Among 11 crystals of three elements, one was sought with a c-axis phonon-limited resistivity at 300 K of 33.7 μΩ cm, within 3.0 μΩ cm. The PBEsol calculations, run in the unnamed code, took one candidate at a time. For each candidate, the Drude plasma energy was known from previous calculations. These values are collected in the following table.

```
candidate,Drude plasma energy (eV)
SrRh2P2 (I4/mmm),4.356
ZrHfN2 (R-3m),8.227
TaCo2Rh (P4/mmm),4.627
CaSi2Ge2 (P-3m1),4.554
Mo2AsP (P-6m2),5.298
TiTa2N3 (P-6m2),3.198
Y3Zn2Cu (P4/mmm),3.431
Hf2TaN3 (P-6m2),4.307
TiWGe2 (P4mm),5.067
Ta2Al3Co (R-3m),3.565
Ta3VN2 (P3m1),5.304
```

Previous calculations on crystals of three elements had shown a tendency for the c-axis phonon-limited resistivity at 300 K to be lower when the Drude plasma energy was higher. That tendency guided which candidate came next.

1. The first candidate was Hf2TaN3, with a c-axis phonon-limited resistivity at 300 K of 54.1 μΩ cm.
2. Too high, and the search moved to a higher Drude plasma energy, choosing Mo2AsP (5.298 eV), which gave 9.7 μΩ cm.
3. A linear estimate from the last two results pointed to a Drude plasma energy of roughly 4.762 eV. The closest candidate left was TaCo2Rh (4.627 eV), which gave 10.3 μΩ cm.
4. Too low, and the search moved to a lower Drude plasma energy, choosing SrRh2P2 (4.356 eV), which gave 32.0 μΩ cm.

That was close enough to 33.7 μΩ cm, so this crystal was the one the search had been looking for. It took four runs.